This memo describes a search among 8 crystals that contain phosphorus for a crystal whose band gap is 1.063 eV, within 0.100 eV. Each candidate is calculated in turn with HSE06 in the unnamed plane-wave code. The calculations were performed on crystal structures previously relaxed with r2SCAN.

The table below lists the mean atomic mass of each candidate, which is already known.

| candidate | structure | mean atomic mass (u) |
|---|---|---|
| AlP | P4_2/mnm | 29.0 |
| Ga5AsP3N | R3m | 53.0 |
| GaNi7P2 | I4/mmm | 54.3 |
| InP | zinc blende | 72.9 |
| AlP | zinc blende | 29.0 |
| Ba3P2O8 | R-3m | 46.3 |
| In4AsP3 | P-43m | 78.4 |
| In7As5P2 | R3m | 88.6 |

Among crystals that contain phosphorus, a higher mean atomic mass has mostly gone together with a smaller band gap in earlier results, and the search uses this to choose the next candidate.

A first calculation for AlP (zinc blende) gives a band gap of 2.293 eV. The result is above the target. We therefore move to a crystal with a higher mean atomic mass, namely Ba3P2O8 (46.3 u), which gives 7.000 eV. With Ba3P2O8, the value moved away from the target despite the rule of thumb, so the mean atomic mass is not the whole story. The search carries on from here. Since the value is too high, the next choice is In4AsP3, with a higher mean atomic mass of 78.4 u. The result is 1.129 eV. The result lies within the tolerance, which makes this the crystal the search set out to find.